Using r2SCAN in GPAW 26.7.0, the effective electron mass of 11 crystals of space group C222 is calculated one candidate at a time until one lies within 0.03 mₑ of 0.32 mₑ.

The following table gives each candidate with its minimum direct gap, taken from earlier calculations.

```
candidate     minimum direct gap (eV)
Al6AsP5                          1.89
Al4GaInAs6                       1.74
Si2SnO6                          4.03
ZrSi2O6                          5.84
ZnBe2F6                          6.71
Zr2HfSiO8                        3.93
GeC2O6                           5.06
Hf3TiO8                          3.50
In6AsP5                          0.86
Al4Cu2AsPSe4                     1.22
Si2CO6                           6.89
```

For crystals of space group C222, earlier results indicate that the effective electron mass is mostly larger where the minimum direct gap is larger. The choice of candidates follows this.

We start with GeC2O6, which gives 0.69 mₑ. Being above the target, this calls for a smaller minimum direct gap. Al6AsP5, at 1.89 eV, gives 0.32 mₑ. This crystal satisfies the tolerance and is the one looked for, and the search concludes after two runs.